We want the strain along [1-100] under uniaxial stress at which InSe (R3m) has a density of 5.400 g/cm³, to within 0.004 g/cm³, and we find it with HSE06+D3 calculations in VASP 6.6.1. The choice is limited to the settings that can actually be calculated, namely -3, -2, -1 and 0 %.

To begin with, a run at 0 % gives 5.340 g/cm³. With the current value too low, we can use a simple physical fact. Stretching a crystal usually lowers its density. Following this, the search moves to −1 % and obtains 5.372 g/cm³. On a straight line through the last two points, the target sits at about −1.9 %. The closest setting available is −2 %, with a result of 5.398 g/cm³. This meets the target of 5.400 g/cm³ within the tolerance, so no further runs are needed. In all, the search took three runs.